Among 8 crystals of space group I-4m2 that contain silver, which one has a lattice parameter a of 4.0814 Å, within 0.0200 Å? Calculations with AM05 in SIESTA check one candidate at a time.

Known values of the mean atomic mass for all candidates:

| candidate | mean atomic mass (u) |
|---|---|
| Ag2PdGeO4 | 57.3 |
| NaLu2AgO4 | 68.1 |
| AlCuAg2 | 76.6 |
| Ag2PdSiO4 | 51.8 |
| Ag2PdPbO4 | 74.2 |
| CuAg2Sn | 99.5 |
| InCuAg2 | 98.5 |
| Ag2PdSnO4 | 63.1 |

Earlier results for crystals of space group I-4m2 that contain silver show that a higher mean atomic mass mostly goes with a smaller lattice parameter a. We use this to choose.

Start with Ag2PdSnO4. The result is 4.6048 Å. Above the target. The next candidate, InCuAg2, has a higher mean atomic mass of 98.5 u. It gives 4.0873 Å. This crystal matches the target. The search ends.